# Searching crystals of four elements for a wanted minimum direct gap

We look for a crystal with a minimum direct gap of 1.079 eV, within 0.080 eV. There are 12 crystals of four elements to choose from. Each candidate is calculated on its own, with rev-vdW-DF2 in Quantum ESPRESSO. The table below lists the known mean atomic mass of each candidate.

```
candidate    structure  mean atomic mass (u)
MoSiN2F4          Amm2                    29
SnPb3Te2Se2         Pm                   144
GaIn3Se2S2         R3m                    80
Ge2BiSb3S8         R3m                    70
Li2MgHgF6       P4/mmm                    35
WMoSeS3            R3m                    76
BaSnPCl            R3m                    81
Mo4Te2Se3S3       P3m1                    81
Al2Ga2Se3S        P3m1                    58
WSiBi2O8            Pm                    63
SnPbI2Br2           Pm                   123
SnPbTeS           Amm2                   121
```

For crystals of four elements, earlier results show that a higher mean atomic mass mostly goes with a smaller minimum direct gap. We use this to pick the next candidate.

We start with WSiBi2O8. Its minimum direct gap comes out as 1.913 eV. The result is too high, so we go to a higher mean atomic mass. The next candidate is BaSnPCl (mean atomic mass 81 u). We get 1.157 eV. The search ends here, after two runs. This is the crystal we looked for.